At which biaxial strain in the (001) plane does the mean nearest-neighbour distance of Al2GaInP4 (Cm) equal 2.3803 Å, within 0.0020 Å? The question is answered by PET-OMat-S calculations in UPET 0.3.1. The setting can take only the values -4.5, -3, -1.5 and 0 %, and no others are available for calculation.

Starting at -3 %, the calculation gives 2.3666 Å.

At this stage the result was too low. It is known that stretching a crystal usually moves its atoms apart. Accordingly, the search moved to 0 %, where the calculated value was 2.3965 Å.

Drawing a straight line through the two latest results gives about -1.6 % for the target. The run is made at -1.5 %, the nearest available setting, and yields 2.3814 Å.

This result lies within the tolerance, and the search ended.